Matching a required elastic constant C44 within a set of crystals that contain magnesium

Among 9 crystals that contain magnesium, one is sought whose elastic constant C44 equals 13.89 GPa within 3.00 GPa. The candidates are calculated one after the other with PET-OMat-S+D3(BJ) in UPET 0.3.1. The values of volume per atom from earlier calculations are collected in the following table.

```
candidate	volume per atom (Å³)
MgCdSe2 (R3m)	27.272
MgPbN2 (R-3m)	12.406
MgZn2SeS2 (P3m1)	21.456
CsRbMgSe2 (P-4m2)	34.626
MgGeN2 (R-3m)	9.415
Mg5TeSe4 (I-4m2)	27.197
MgCdPb2P4 (I-4)	26.380
MgGa2Se4 (R-3m)	24.103
Mg3P2 (P-3m1)	18.726
```

The choice is guided by earlier results for crystals that contain magnesium: where the volume per atom is larger, the elastic constant C44 mostly takes a smaller value.

The first candidate is CsRbMgSe2, whose elastic constant C44 comes out as 9.33 GPa. As the value falls short of the target, the next candidate should have a smaller volume per atom. This is Mg5TeSe4, at 27.197 Å³, which gives 19.04 GPa. The result lies above the target. The next choice is therefore MgCdSe2, whose volume per atom of 27.272 Å³ is larger. Its result is 13.02 GPa. The result matches the target of 13.89 GPa within the tolerance, so this crystal is the one looked for, found after three runs.